Shear strain between [110] and [001] as a control on the mean nearest-neighbour distance of Ge (diamond)

Using r2SCAN in GPAW, we searched for the shear strain between [110] and [001] giving a mean nearest-neighbour distance of 2.4396 Å for Ge (diamond), to within 0.0010 Å. The search was limited to the settings for which runs were possible, namely 0, +1.2, +2.4 and +3.6 %.

We started at 0 %, which gave 2.4603 Å. Because the first run, at an extreme setting, already gave a value that was too high, the search could only move in one direction. +1.2 % came next and gave 2.4533 Å. A straight line through the last two runs reached the target at about +3.5 %. The nearest available setting was +3.6 %, which gave 2.4400 Å. The value was within the tolerance, which ended the search.